Search over pressure for the target Fermi velocity of Ag (bcc)

Runs with PBEsol in FLEUR determine at which pressure the Fermi velocity of Ag (bcc) equals 13.67 ×10⁵ m/s, within 0.02 ×10⁵ m/s. A relaxation with r2SCAN precedes these calculations and supplies the crystal structures. The search is limited to the settings 0, 2.5, 5, 7.5 and 10 GPa.

We start at 0 GPa and obtain 13.61 ×10⁵ m/s.

The opening run at the extreme setting falls short of the target. This leaves settings on one side only, and 2.5 GPa comes next, with a result of 13.68 ×10⁵ m/s.

The result matches the target of 13.67 ×10⁵ m/s within the tolerance, and the search stops after two runs.

To reach exactly 13.67 ×10⁵ m/s, interpolation between the runs suggests a setting of about 2.14 GPa.